Among 11 crystals of four elements, one with a longitudinal speed of sound of 5.81 km/s within 0.20 km/s is sought. r2SCAN calculations in VASP 6.6.1, one candidate at a time. Earlier calculations give the volume per atom of each candidate:

```
candidate   structure  volume per atom (Å³)
AlIn3SbP3        Amm2                26.521
In4SbAsP2       P-42m                28.639
Cd2Ge2AsP3         C2                23.135
Ba2MnTeO6       Fm-3m                13.881
CsKCdSe2        P-4m2                35.554
AlSiCN           P3m1                10.372
TiNb2SiC4        P3m1                12.933
Al2InSbAs2       P3m1                26.685
Ga4Te2Se3S         Cm                28.304
Mg2ScCuS4       I-42m                21.791
AlGaSbP            Pm                24.588
```

The search is guided by earlier results for crystals of four elements: where the volume per atom is larger, the longitudinal speed of sound is mostly lower. AlIn3SbP3 first. Its longitudinal speed of sound comes out as 4.88 km/s. Below the target, so a smaller volume per atom is tried next. Cd2Ge2AsP3, at 23.135 Å³, gives 4.99 km/s. Since the result falls short, the next pick has a smaller volume per atom: Mg2ScCuS4 at 21.791 Å³, yielding 5.80 km/s. Close enough to 5.81 km/s, so this is the crystal sought.